### Band gap of ZnCdTeSe (P3m1) as a function of strain along [1-100] under uniaxial stress

At what strain along [1-100] under uniaxial stress does the band gap of ZnCdTeSe (P3m1) come to 0.928 eV, within 0.008 eV? Calculations with r2SCAN+rVV10 in VASP answer this. Structural relaxation preceded the calculations and was done with PBE. The computed data cover only the settings -4.5, -3, -1.5 and 0 %.

Initially, at 0 %, the value is 1.092 eV.

With the first run at the end of the range already too high, the remaining candidates lie on one side. Of these, -1.5 % comes next and gives 1.042 eV.

A linear estimate places the target at about -4.9 %. The run at the nearest setting, -4.5 %, yields 0.927 eV.

As this lies within the tolerance, no further runs are needed. The search took three runs.

The following table lists all runs in chronological order.

| strain (%) | band gap (eV) |
|---|---|
| 0 | 1.092 |
| -1.5 | 1.042 |
| -4.5 | 0.927 |